# Finding among crystals that contain aluminium a crystal with a given mean nearest-neighbour distance

Which of 12 crystals that contain aluminium has a mean nearest-neighbour distance of 2.76 Å, within 0.03 Å? The mean nearest-neighbour distance is calculated for one candidate at a time with SCAN in VASP. For all candidates, the mean atomic mass is available before the search begins. The values are as follows.

| candidate | structure | mean atomic mass (u) |
|---|---|---|
| Al2GaInS6 | P-3m1 | 43.09 |
| Al2GaInN4 | Pm | 36.82 |
| InAlN2 | P4/mmm | 42.45 |
| Al4Ir2Ru2Mo | P3m1 | 87.83 |
| AlIn3SbP3 | Cm | 73.27 |
| La2ScAlO6 | R-3 | 44.58 |
| Y2AlInO6 | R3 | 41.56 |
| AlGaBi2 | P3m1 | 128.67 |
| VAlFe2 | Heusler | 47.40 |
| AlGaSbAs | P3m1 | 73.35 |
| AlBSb2 | R3m | 70.33 |
| TiAl | P-3m1 | 37.42 |

Earlier results for crystals that contain aluminium show that those with a higher mean atomic mass mostly have a larger mean nearest-neighbour distance. The next candidate is chosen with this in mind.

Starting with Y2AlInO6, the calculated mean nearest-neighbour distance is 2.02 Å. The result is below the target. The search therefore moves to a crystal with a higher mean atomic mass, AlGaBi2 (128.67 u), which gives 2.75 Å. With this result inside the tolerance, the crystal is identified, and the workflow stops after two runs.